The aim was to find the biaxial strain in the (001) plane at which the volume per atom of KLaSn2O6 (P4/mmm) reached 13.59 Å³ within 0.02 Å³. This was determined from PBEsol calculations in Quantum ESPRESSO. The grid of settings comprised 0, +0.8, +1.6 and +2.4 % only.

Starting at 0 %, we obtained 13.42 Å³. Because stretching a crystal usually gives it more volume, and the result up to that point was too low, +1.6 % was chosen next. It gave 13.73 Å³. A linear estimate from the last two runs placed the target near +0.88 %, so the next run was made at +0.8 %, the closest available setting. It gave 13.58 Å³. The result met the target of 13.59 Å³ within the tolerance, so no further runs were made.

The following table summarizes every run carried out for this section, in chronological order.

| strain (%) | volume per atom (Å³) |
|---|---|
| 0 | 13.42 |
| 1.6 | 13.73 |
| 0.8 | 13.58 |